To find the share of Se replaced by S that gives Ga2TeSe (single layer) a mean nearest-neighbour distance of 2.52 Å (within 0.01 Å), I ran a series of MACE-MPA-0 calculations in MACE. Of all the settings one might want, only 0, 33.3, 66.7 and 100 % can actually be computed.

I started at 100 %, which gives 2.46 Å. The first run used a setting at one end of the range, and its value came out too low. That leaves only the settings on one side, so the next run uses 33.3 %. It gives 2.50 Å. Still short of the target, though moving the right way, so I continued to 0 %, which gives 2.52 Å. That counts as a match for the target, and the search is finished after three runs.